Matching a wanted electronic permittivity among crystals that contain oxygen

Can one of 12 crystals that contain oxygen reach an electronic permittivity of 4.472? A match within 0.070 counts. We test candidates one after another with r2SCAN+D3(BJ)-ATM, run in the unnamed code. The structures themselves were not relaxed here. That was done before, with r2SCAN.

For each candidate, the band gap comes from earlier calculations. They are listed here.

```
candidate	structure	band gap (eV)
La2O3	P-3m1	4.23
K2TaNbO6	Cm	2.61
ScNbO4	I4_1/a	3.84
HfSiO4	I4_1md	3.97
YNbO4	I4_1/a	4.36
ThZrTiO6	Cm	3.69
Zr2SiGeO8	I-4m2	5.24
ThTi2O6	C2/m	3.44
MgAl2O4	R3m	5.49
MgAlGaO4	Cm	3.98
HfO2	rutile	4.53
ThZr2O6	C2/m	5.02
```

For crystals that contain oxygen, earlier results point one way. When the band gap is larger, the electronic permittivity is mostly lower. That helps decide which candidate to try. We start with ScNbO4. The result is 5.172. The result is above the target. We turn to a crystal with a larger band gap: HfO2, at 4.53 eV. Its result is 4.375. Draw a straight line through the last two points. It reaches the target at a band gap of roughly 4.45 eV. YNbO4, at 4.36 eV, is the closest match left. It gives 4.421. YNbO4 meets the target of 4.472, with 4.421. The search took three runs.